**Finding the share of Zn replaced by Mg that gives Zn4CdTe5 (Cm) the wanted band gap**

Task: find the share of Zn replaced by Mg at which the band gap of Zn4CdTe5 (Cm) reaches 1.16 eV, within 0.07 eV. We answer this with PBEsol calculations in GPAW 26.7.0. The available settings are 0, 12.5, 62.5, 87.5 and 100 %. No other values can be used.

At 62.5 %, the first run gives 1.30 eV. This is too high. One run does not show which way to go. So we make a second run at 0 %. It gives 0.89 eV. The results at 0 % and 62.5 % bracket the target. Next we run at 12.5 %, between the two. It gives 0.96 eV. The target 1.16 eV lies between the results for 12.5 % and 62.5 %. These two settings are neighbours. Neither result is within the tolerance. The closest is 62.5 %, with 1.30 eV. A straight line between the two results reaches the target at about 42 %.